### Share of Sb replaced by As required for a target bulk modulus in BaMg2Sb2 (P-3m1)

The share of Sb replaced by As at which BaMg2Sb2 (P-3m1) has a bulk modulus of 46.7 GPa (tolerance 0.5 GPa) is determined from a series of PET-OMAD-S calculations with UPET. Calculations are available only at 0, 25, 50, 75 and 100 %.

An initial calculation at 25 % gives 38.8 GPa.

The value falls short of the target. One run does not show which way to go, so the next is at 75 %, giving 42.6 GPa.

Right direction, insufficient step. Continuing to 100 % gives 46.8 GPa.

This satisfies the tolerance for the target value 46.7 GPa, and the search ends after three runs.

The setting for exactly 46.7 GPa, interpolated from the runs, is about 99.4 %.

All runs described above are listed below in the order in which they were carried out.

| share replaced (%) | bulk modulus (GPa) |
|---|---|
| 25 | 38.8 |
| 75 | 42.6 |
| 100 | 46.8 |